## Searching crystals that contain lutetium for a target mean nearest-neighbour distance

The target is a mean nearest-neighbour distance of 2.10 Å, with a tolerance of 0.02 Å. There are 12 crystals that contain lutetium to choose from. Each mean nearest-neighbour distance comes from a SevenNet-l3i5+D3(BJ) calculation in SevenNet.

For every candidate, the mean atomic mass is already available. The list follows.

| candidate | structure | mean atomic mass (u) |
|---|---|---|
| LaLuAl2O6 | R32 | 46 |
| La2LuAlO6 | P4/mmm | 58 |
| RbLuO2 | R-3m | 73 |
| LuScBr2O2 | P4mm | 69 |
| LuAgPF | R3m | 83 |
| LuAl3O6 | R-3 | 35 |
| La2LuAlO6 | Pm | 58 |
| La2LuScO6 | Pm | 59 |
| LuYO3 | R-3c | 62 |
| LuAlGa2O6 | R3 | 44 |
| La2LuYO6 | Pm | 64 |
| LaLuO3 | R-3c | 72 |

Among crystals that contain lutetium, a higher mean atomic mass usually goes with a larger mean nearest-neighbour distance. The search uses this to pick the next candidate.

The first crystal tried is LaLuAl2O6, with a mean nearest-neighbour distance of 1.98 Å. The last result is too low. A higher mean atomic mass should help, so La2LuAlO6 (P4/mmm) (58 u) is calculated. It gives 2.10 Å. This crystal is the one that was searched for.